Question: which of 13 crystals that contain bismuth has a linear thermal expansion coefficient at 300 K of 14 ×10⁻⁶/K, within 1 ×10⁻⁶/K? The linear thermal expansion coefficient at 300 K is calculated with PET-OMAD-S in UPET, one candidate at a time.

The shear modulus of each candidate, known from earlier calculations, is listed below.

```json
[
  {"candidate": "Mg3Bi2", "structure": "P-3m1", "shear modulus (GPa)": 16},
  {"candidate": "Sc4Bi3Sb", "structure": "Pm-3m", "shear modulus (GPa)": 36},
  {"candidate": "Y3ScNi4Bi4", "structure": "P-43m", "shear modulus (GPa)": 53},
  {"candidate": "PtBi2", "structure": "Pa-3", "shear modulus (GPa)": 27},
  {"candidate": "KBiS2", "structure": "R-3m", "shear modulus (GPa)": 24},
  {"candidate": "Li3Bi", "structure": "Fm-3m", "shear modulus (GPa)": 19},
  {"candidate": "AlBiO3", "structure": "R3c", "shear modulus (GPa)": 75},
  {"candidate": "NaBiS2", "structure": "R-3m", "shear modulus (GPa)": 26},
  {"candidate": "RbBi2", "structure": "cubic Laves", "shear modulus (GPa)": 12},
  {"candidate": "In4BiP3", "structure": "I-42m", "shear modulus (GPa)": 25},
  {"candidate": "LaBi3", "structure": "Cu3Au type", "shear modulus (GPa)": 10},
  {"candidate": "BaAgBi", "structure": "P6_3/mmc", "shear modulus (GPa)": 23},
  {"candidate": "BaMg2BiAs", "structure": "C2/m", "shear modulus (GPa)": 27}
]
```

Earlier results for crystals that contain bismuth show that those with a higher shear modulus mostly have a smaller linear thermal expansion coefficient at 300 K. This guides the choice of candidates.

Run 1: Li3Bi, linear thermal expansion coefficient at 300 K 38 ×10⁻⁶/K.

This is too high, so a crystal with a higher shear modulus is next: AlBiO3, with a shear modulus of 75 GPa. It gives 6 ×10⁻⁶/K.

The value is below the target. The next candidate, Y3ScNi4Bi4, has a lower shear modulus (53 GPa) and gives 12 ×10⁻⁶/K.

Below target, so the next choice is Sc4Bi3Sb, with a lower shear modulus of 36 GPa. It yields 14 ×10⁻⁶/K.

This is within the tolerance of the target, so this crystal is the one sought.